Screening films with (100) faces for ionisation energy

Problem: find one of 10 films with (100) faces with an ionisation energy of 7.2 eV, allowing 0.1 eV. Calculations use PW91 in GPAW, one candidate at a time. Before the calculations, each structure was relaxed using PBEsol.

The table lists the band gap of every candidate, taken from earlier calculations.

\begin{tabular}{lrrr}
\hline
candidate & crystal structure & film & band gap (eV) \\
\hline
ZrTiO4(100) & I-4m2 & 9.7 Å & 2.411 \\
Si2GeC(100) & Pmn2\_1 & 10.2 Å & 0.312 \\
GaIn2As3(100) & Imm2 & 8.4 Å & 0.963 \\
Ga2InN3(100) & Cmc2\_1 & 9.9 Å & 1.323 \\
HfO2(100) & Pca2\_1 & 10.4 Å & 4.181 \\
Ti4SeO7(100) & – & 12 Å, Se at the surface & 1.050 \\
Sc2AlIn2N5(100) & – & 9 Å, Al at the surface & 0.285 \\
Zn6Te5Se(100) & C2 & 19.1 Å & 1.523 \\
TaBiTe4(100) & Pmn2\_1 & 7.8 Å & 0.481 \\
TiO2(100) & – & 12 Å, O at the surface & 1.592 \\
\hline
\end{tabular}

In earlier results for films with (100) faces, crystals with a larger band gap mostly have a higher ionisation energy. This rule, which applies to films with (100) faces, directs the search. Start with TiO2(100). The result is 6.1 eV. This is too low, so a crystal with a larger band gap is tried next: ZrTiO4(100), whose band gap is 2.411 eV. It gives 6.4 eV. The result falls short of the target. We therefore choose HfO2(100), whose band gap is larger (4.181 eV), and obtain 7.2 eV. The condition is satisfied, and the search is complete after three runs.